### Finding a given formation energy among crystals that contain gallium

Which of 10 crystals that contain gallium comes to a formation energy of -0.3885 eV/atom, give or take 0.0100 eV/atom? To find out, PET-OMAD-S calculations in UPET are run for one candidate at a time.

The following table gives, for each candidate, the volume per atom obtained in earlier calculations.

| candidate | volume per atom (Å³) |
|---|---|
| GaIn3Sb3P (Pmm2) | 30.58 |
| AlGaIn2P4 (Pmm2) | 22.72 |
| GaP (zinc blende) | 20.10 |
| Ga7As5P2 (R3m) | 21.93 |
| Ga6AsPN4 (P3m1) | 14.25 |
| Ga6AsP5 (Cm) | 20.51 |
| Ga5Sb3As2 (Imm2) | 26.05 |
| Ti2GaSi (P6_3/mmc) | 16.47 |
| GaIn4Sb3As2 (Cm) | 30.69 |
| HfGaRh (P-62m) | 16.28 |

For crystals that contain gallium, earlier calculations indicate that where the volume per atom is larger, the formation energy is mostly higher as well. This trend steers the search.

Starting with Ga5Sb3As2, the calculation gives -0.1842 eV/atom.

To bring the result down, a crystal with a smaller volume per atom is needed, and GaP, with a volume per atom of 20.10 Å³, gives -0.4029 eV/atom.

The last two results, taken on a straight line, point to a volume per atom of about 20.49 Å³, so Ga6AsP5 is chosen, whose volume per atom of 20.51 Å³ is closest among those left. It gives -0.3841 eV/atom.

The value is close enough to the target of -0.3885 eV/atom, so the search ends with this crystal.